A crystal with a set effective electron mass among crystals that contain indium

Search over 13 crystals that contain indium. Target effective electron mass: 0.371 mₑ within 0.020 mₑ. Each candidate is a separate r2SCAN calculation in GPAW 26.7.0. Known band gaps from earlier calculations, listed by candidate:

<table>
<tr><th>candidate</th><th>structure</th><th>band gap (eV)</th></tr>
<tr><td>Sr2VInO6</td><td>Fm-3m</td><td>1.97</td></tr>
<tr><td>In2CdSe4</td><td>I-4</td><td>1.44</td></tr>
<tr><td>ScGaIn2O6</td><td>R3</td><td>3.08</td></tr>
<tr><td>AlInAs2</td><td>P-4m2</td><td>1.20</td></tr>
<tr><td>Al4GaInAs6</td><td>C222</td><td>1.74</td></tr>
<tr><td>GaIn3Cd2S8</td><td>C2</td><td>1.38</td></tr>
<tr><td>InBO3</td><td>R-3c</td><td>3.56</td></tr>
<tr><td>In8AsP7</td><td>Cm</td><td>0.88</td></tr>
<tr><td>Al3InO6</td><td>Pm</td><td>2.38</td></tr>
<tr><td>Al3InAg4Te8</td><td>C2</td><td>1.28</td></tr>
<tr><td>Y2Sc2InN5</td><td>C2/m</td><td>1.17</td></tr>
<tr><td>Rb2NaInF6</td><td>Fm-3m</td><td>6.44</td></tr>
<tr><td>MgAlInTe2S2</td><td>C2</td><td>1.91</td></tr>
</table>

Known trend for crystals that contain indium: band gap and effective electron mass mostly rise together. The choice of candidates follows this. First: Al3InAg4Te8. Result: 0.132 mₑ. The result is below the target. MgAlInTe2S2 has a larger band gap (1.91 eV) and is tried next. It gives 0.278 mₑ. The two latest results on a straight line point to a band gap near 2.31 eV. Of the remaining crystals, Al3InO6 is closest, with 2.38 eV. It gives 0.383 mₑ. This is the crystal the search was for. The search ends.